## Searching crystals of space group Pm that contain phosphorus for a wanted mean nearest-neighbour distance

Which of 12 crystals of space group Pm that contain phosphorus has a mean nearest-neighbour distance of 2.2860 Å, within 0.0100 Å? We calculate the mean nearest-neighbour distance with PBE in VASP, one candidate at a time.

The known mean atomic mass of all candidates appears in the following table.

| candidate | mean atomic mass (u) |
|---|---|
| GaSbAsP | 74.34 |
| Al4SbAs2P | 51.31 |
| Si5GeP7N | 31.71 |
| Si4GeSnP8 | 39.39 |
| In4SbAs2P | 95.23 |
| Al3GaAs2P2 | 45.31 |
| AlGaSbP | 62.36 |
| GaInSbP | 84.32 |
| TaNb3P4 | 72.95 |
| K4Si9Sn3P12 | 40.61 |
| Al3In3SbAs2P3 | 65.83 |
| Ga4SbAs2P | 72.68 |

Earlier results for crystals of space group Pm that contain phosphorus guide the search. In these crystals, the mean nearest-neighbour distance is mostly larger when the mean atomic mass is higher.

Starting with GaInSbP, we find a mean nearest-neighbour distance of 2.5349 Å. Since the value is too high, we choose Al4SbAs2P, with a lower mean atomic mass of 51.31 u. The calculation gives 2.4669 Å. This is too high, so the next candidate has a lower mean atomic mass: Si5GeP7N, with 31.71 u. It gives 2.1196 Å. A straight line through the last two results puts the target at a mean atomic mass of about 41.10 u. Among the crystals left, K4Si9Sn3P12 comes nearest with 40.61 u, and it gives 2.4608 Å. Joining the last two results by a straight line, we expect the target at a mean atomic mass of about 36.05 u. Si4GeSnP8, at 39.39 u, lies nearest and gives 2.2877 Å. This crystal is therefore the one the search looks for.